# Finding a crystal with a target effective hole mass among crystals that contain titanium

The question is which of 16 crystals that contain titanium has an effective hole mass of 2.75 mₑ, within 0.20 mₑ. The effective hole mass was calculated for one candidate at a time, with mBJ in VASP. The crystal structures had been relaxed with PBEsol before these calculations.

The band gap of each candidate is known from earlier calculations and is listed below.

<table>
<tr><th>candidate</th><th>structure</th><th>band gap (eV)</th></tr>
<tr><td>HfTiGe2O6</td><td>I4mm</td><td>2.3</td></tr>
<tr><td>TiSiSn2O8</td><td>I-4m2</td><td>3.9</td></tr>
<tr><td>TiZnCdSnO6</td><td>R3</td><td>3.8</td></tr>
<tr><td>TiSiPb2O6</td><td>Fm-3m</td><td>2.1</td></tr>
<tr><td>TiZn2GeO6</td><td>R3</td><td>3.3</td></tr>
<tr><td>ZrHfTi2Pb4O12</td><td>I4mm</td><td>3.2</td></tr>
<tr><td>TiSiO4</td><td>Pmmm</td><td>2.3</td></tr>
<tr><td>NaTiSnBiO6</td><td>R3</td><td>3.0</td></tr>
<tr><td>TiSi2SnO8</td><td>Immm</td><td>3.0</td></tr>
<tr><td>TiO2</td><td>I4_1/amd</td><td>3.2</td></tr>
<tr><td>TiHgO3</td><td>R-3c</td><td>2.7</td></tr>
<tr><td>NaTi2BiO6</td><td>R3</td><td>3.3</td></tr>
<tr><td>TiSi2C3</td><td>P3m1</td><td>1.6</td></tr>
<tr><td>TiSnO3</td><td>cubic perovskite</td><td>1.4</td></tr>
<tr><td>HfTiPb2O6</td><td>Imm2</td><td>3.1</td></tr>
<tr><td>HfTiSn2O8</td><td>I-42m</td><td>3.7</td></tr>
</table>

Earlier results for crystals that contain titanium show that those with a larger band gap mostly also have a larger effective hole mass, and this is used to guide the choice of candidates.

The first candidate is NaTiSnBiO6, with a calculated effective hole mass of 1.91 mₑ. Too low, so NaTi2BiO6 was next, as its band gap of 3.3 eV is larger. The result was 2.71 mₑ. With this result, the crystal sought has been found, after two runs.